We look for the strain along [001] under uniaxial stress that gives Ba2HfPbO6 (P4/mmm) a band gap of 0.26 eV, within 0.03 eV, using PBEsol calculations in SIESTA. Before these calculations, the structures had been relaxed with another method, r2SCAN. For this exercise, the available settings are limited to -2.4, -1.2, 0 and +2.4 %.

A first calculation at -1.2 % yields 0.43 eV. At this point the result is too high, but one run cannot show the direction. A second run at -2.4 % yields 0.60 eV. A straight line through the last two runs reaches the target at about 0.0 %. The nearest available setting is 0 %, which gives 0.27 eV. The target of 0.26 eV is now met within the tolerance, and the search is complete.

For reference, here are the runs just described, listed in the order in which they were done.

| strain (%) | band gap (eV) |
|---|---|
| -1.2 | 0.43 |
| -2.4 | 0.60 |
| 0 | 0.27 |